Which of 13 crystals that contain carbon has a minimum direct gap of 3.38 eV, within 0.10 eV? The search answers this by calculating one candidate at a time with PBEsol+D3(BJ) in GPAW. The mean atomic mass is known for all candidates. The table lists it.

\begin{tabular}{lr}
\hline
candidate & mean atomic mass (u) \\
\hline
GePbC2 (P-4m2) & 76.0 \\
SiC (P3m1) & 20.0 \\
LiC (I4\_1/acd) & 9.5 \\
NaC (I4\_1/acd) & 17.5 \\
SnC (P6\_3mc) & 65.4 \\
GeSnC2 (P-4m2) & 53.8 \\
SiC (zinc blende) & 20.0 \\
SiC (wurtzite) & 20.0 \\
LiInC (half-Heusler) & 44.6 \\
CO2 (Fd-3m) & 14.7 \\
GeC (wurtzite) & 42.3 \\
GeC (P6\_3/mmc) & 42.3 \\
LiGaC (half-Heusler) & 29.6 \\
\hline
\end{tabular}

Within crystals that contain carbon, the minimum direct gap is mostly smaller where the mean atomic mass is higher. This rule from earlier results directs the search.

The first run is for GePbC2. It gives 0.59 eV. The result is too low. So the search turns to a lower mean atomic mass. The choice is LiGaC, at 29.6 u. Its result is 1.94 eV. The target is higher than this. A lower mean atomic mass is needed. CO2, with 14.7 u, yields 3.99 eV. This is above the target. The next crystal is SiC (P3m1), whose mean atomic mass of 20.0 u is higher. It gives 2.74 eV. A linear estimate gives about 17.3 u for the mean atomic mass. Among the remaining crystals, NaC at 17.5 u is nearest. It gives 3.37 eV. The tolerance is met. The search ends after five runs.